### Finding a target band gap within crystals that contain gallium

Which of 12 crystals that contain gallium has a band gap of 2.91 eV, within 0.10 eV? The band gap is calculated for one candidate at a time with TPSS in VASP 6.6.1. The table below lists the volume per atom of the candidates, as obtained in earlier calculations.

```json
[
  {"candidate": "LiGaCdPt", "structure": "F-43m", "volume per atom (Å³)": 15.9},
  {"candidate": "MnGaNi2", "structure": "I4/mmm", "volume per atom (Å³)": 11.8},
  {"candidate": "Ga3InO6", "structure": "Cm", "volume per atom (Å³)": 11.9},
  {"candidate": "YGa6", "structure": "Pm-3m", "volume per atom (Å³)": 28.9},
  {"candidate": "Sc3GaN4", "structure": "R-3m", "volume per atom (Å³)": 11.0},
  {"candidate": "LiGaInPt", "structure": "F-43m", "volume per atom (Å³)": 16.2},
  {"candidate": "Sc2GaInO6", "structure": "P-6m2", "volume per atom (Å³)": 12.2},
  {"candidate": "AlGa2N3", "structure": "P3m1", "volume per atom (Å³)": 11.3},
  {"candidate": "Sc2GaInSe6", "structure": "P-6m2", "volume per atom (Å³)": 26.1},
  {"candidate": "Sc2GaInO6", "structure": "R3", "volume per atom (Å³)": 11.6},
  {"candidate": "Al2GaAs2P", "structure": "P3m1", "volume per atom (Å³)": 22.4},
  {"candidate": "Al2GaN3", "structure": "P3m1", "volume per atom (Å³)": 10.9}
]
```

Earlier results for crystals that contain gallium show that those with a larger volume per atom mostly have a smaller band gap. This tendency guides the choice among the candidates.

For Al2GaAs2P, the first candidate, the band gap comes out as 1.34 eV. This is too low, so a crystal with a smaller volume per atom comes next: LiGaCdPt, whose volume per atom is 15.9 Å³. It gives 0.00 eV. With LiGaCdPt, the value moves away from the target rather than toward it, showing that the volume per atom is not the only factor. The search goes on. With the result below the target, we continue with Al2GaN3, whose volume per atom is smaller at 10.9 Å³. It gives 2.86 eV. This value agrees with the target of 2.91 eV within the tolerance, so this crystal is the one looked for.